Among 10 crystals of three elements, one with a band gap of 2.930 eV, within 0.100 eV, is sought. Candidates are calculated one at a time with HSE06@PBE in GPAW. The structures used here had earlier been relaxed with r2SCAN+rVV10. The known mean atomic masses of the candidates are listed below.

| candidate | mean atomic mass (u) |
|---|---|
| GeICl (Pnma) | 78.3 |
| WMoSe4 (P-6m2) | 99.3 |
| Re2Se4Cl5 (P1) | 78.7 |
| Sn2TeSe (P2_1/m) | 111.0 |
| AlB2N3 (Fmm2) | 15.1 |
| HgPbSe2 (Cm) | 141.4 |
| HfSnO3 (R-3) | 69.0 |
| PbPTe3 (R-3) | 124.2 |
| GaB2N3 (Fmm2) | 22.2 |
| IrTe6I3 (R-3c) | 133.9 |

Earlier results for crystals of three elements show that those with a higher mean atomic mass mostly have a smaller band gap, and this guides the choice.

AlB2N3 comes first. Its band gap is 4.132 eV.

That is too high, so a crystal with a higher mean atomic mass comes next: HfSnO3, with 69.0 u. It gives 2.987 eV.

This crystal is the one that was looked for, so the search ends here.